Our goal is to find, among 14 crystals that contain oxygen, a crystal with a mean nearest-neighbour distance of 1.99 Å, to within 0.02 Å. The mean nearest-neighbour distance is calculated with CHGNet 0.3.0 in the chgnet package, one candidate at a time. We don't have to calculate the mean atomic mass. It is already known for all candidates:

```
candidate	structure	mean atomic mass (u)
TiZn4SiO8	F-43m	33.2
BiSbO4	Cmmm	65.8
RbKPt2O3	R-3m	80.4
Mn3TeO6	R-3	38.8
Sr2RuO4	I4/mmm	48.6
WO3	ReO3 type	58.0
SrCrO2	P4/mmm	42.9
MgHfO3	cubic perovskite	50.2
Ba2LaCu3O7	Pmmm	55.1
BaSrTi2O6	Pm	41.7
BaSrCdO3	Imm2	64.2
VGaO4	Cmmm	30.8
YScSi2O7	C2	27.5
Zr3WO8	P1	48.8
```

Earlier results for crystals that contain oxygen show that those with a higher mean atomic mass mostly have a larger mean nearest-neighbour distance, and we use this to guide the choice.

Starting with YScSi2O7, the mean nearest-neighbour distance is 1.74 Å. This is below the target. The next crystal is MgHfO3, whose mean atomic mass of 50.2 u is higher. It gives 2.20 Å. If we draw a straight line through the last two points, the target sits near a mean atomic mass of 39.8 u. The nearest remaining candidate is Mn3TeO6, at 38.8 u, which gives 2.02 Å. Linearly, the last two results point to a mean atomic mass near 36.9 u. The closest candidate still open is TiZn4SiO8 at 33.2 u, which gives 1.86 Å. Here is where the search stops. The rule that guided us, together with everything computed so far, puts the mean atomic mass we need somewhere between 33.2 u and 38.8 u, and none of the remaining candidates lies in that range. The nearest result came from Mn3TeO6, with 2.02 Å, compared with the target of 1.99 Å.